Going through crystals of space group I4/mmm to hit a chosen mean nearest-neighbour distance

Out of 8 crystals of space group I4/mmm, which one has a mean nearest-neighbour distance of 2.62 Å, within 0.02 Å? We calculate mean nearest-neighbour distance one candidate at a time with PBEsol in the unnamed code. The table below gives the mean atomic mass for all candidates, known in advance.

<table>
<tr><th>candidate</th><th>mean atomic mass (u)</th></tr>
<tr><td>CoCu2</td><td>62.0</td></tr>
<tr><td>TiIn2Co5N2</td><td>60.0</td></tr>
<tr><td>Ni4AgSn2Sb</td><td>87.7</td></tr>
<tr><td>VW2</td><td>139.5</td></tr>
<tr><td>Rb2AgPdF6</td><td>49.9</td></tr>
<tr><td>La2BiO2</td><td>103.8</td></tr>
<tr><td>CuRh2</td><td>89.8</td></tr>
<tr><td>Ti3VC4</td><td>30.3</td></tr>
</table>

Earlier results for crystals of space group I4/mmm show that those with a higher mean atomic mass mostly have a larger mean nearest-neighbour distance. We can use that to guide the choice.

Starting with Ni4AgSn2Sb, the result is 2.55 Å.

Too low. Next is La2BiO2, whose mean atomic mass is higher at 103.8 u, and it gives 2.61 Å.

That's within the tolerance of the target, so we have found our crystal.